Tuning the mean nearest-neighbour distance of TaB2 (P6/mmm) by shear strain between [1-100] and [0001]

This section determines the shear strain between [1-100] and [0001] at which the mean nearest-neighbour distance of TaB2 (P6/mmm) reaches 1.988 Å, within 0.001 Å, using PBEsol calculations in GPAW. Runs can be carried out at 0, +1.8, +3.6 and +5.4 %, and at no other setting.

The search begins at 0 %, where the result is 1.996 Å.

The value from the first run, made at the end of the available range, is too high. The search accordingly moves to the settings that remain on one side, beginning with +1.8 %, which gives 1.988 Å.

The result therefore matches the target of 1.988 Å within the tolerance, and no further runs are needed.